## Search over strain along [0001] under uniaxial stress for a target density in ZrHfNbN3 (P3m1)

Goal: find the strain along [0001] under uniaxial stress at which ZrHfNbN3 (P3m1) has a density of 9.82 g/cm³ within 0.01 g/cm³, using PBEsol calculations in Quantum ESPRESSO 7.5. Sampling is restricted to 0, +1.5, +3 and +4.5 %, with nothing in between.

First run: 0 %, giving 9.99 g/cm³.
The value so far is too high. Since stretching a crystal usually lowers its density, the next run moves to +1.5 %, which gives 9.93 g/cm³.
Following a straight line through the last two runs leads to about +4.2 %. At +4.5 %, nearest to that, the result is 9.82 g/cm³.
This falls within the tolerance, so the search for 9.82 g/cm³ ends with three runs.